# Screening crystals of space group P4/mmm for a target density

Among 8 crystals of space group P4/mmm, one with a density of 3.201 g/cm³ (within 0.200 g/cm³) is sought. Candidates are calculated one after the other with LDA in Quantum ESPRESSO.

The mean atomic mass is already known for every candidate and is listed below.

| candidate | mean atomic mass (u) |
|---|---|
| Li2HI | 35.4 |
| TaCuIr2 | 157.2 |
| Ti2CuRu | 65.1 |
| KLaHf2O6 | 63.1 |
| Sr2MnMoO6 | 42.2 |
| TaSF2 | 62.8 |
| InCuAg2 | 98.5 |
| Ba2TeS | 108.6 |

Previous results on crystals of space group P4/mmm were used as a guide. For these, a higher mean atomic mass has mostly been accompanied by a higher density.

Ti2CuRu was calculated first and gives 7.937 g/cm³. This is too high, so a crystal with a lower mean atomic mass is taken next: Li2HI, with a mean atomic mass of 35.4 u. It gives 3.083 g/cm³. This crystal is thus the one that was sought, found after two runs.